At what pressure does the lattice parameter c of ZrTiO4 (P-4m2) reach 5.1303 Å, within 0.0050 Å? Calculations with PET-OMAD-S in UPET 0.3.1 answer the question. Runs were possible at a fixed set of values, namely 0, 2, 4 and 8 GPa.

At 8 GPa, the first calculation yields 5.0518 Å. The value stands too low at this point. Because pressure usually shortens the lattice parameters, the right move is clear. The search goes to 4 GPa. There it finds 5.1009 Å. A linear estimate from the last two runs puts the target near 1.6 GPa. We run at 2 GPa, the nearest setting. The result is 5.1283 Å. That counts as a match for 5.1303 Å. The search stops after three runs.